This section determines the biaxial strain in the (001) plane at which the volume per atom of TaCrO4 (I4_1md) reaches 11.029 Å³, within 0.020 Å³. The question is answered by calculations with PBEsol in VASP. For this purpose, computations are limited to the values 0, +1, +2 and +3 %.

The starting point is 0 %, which gives 10.758 Å³. It is known that stretching a crystal usually gives it more volume. As the value at this stage is too low, the search proceeds to +2 %, which gives 11.034 Å³. The result is therefore close enough to the target of 11.029 Å³, and the search ends after two runs.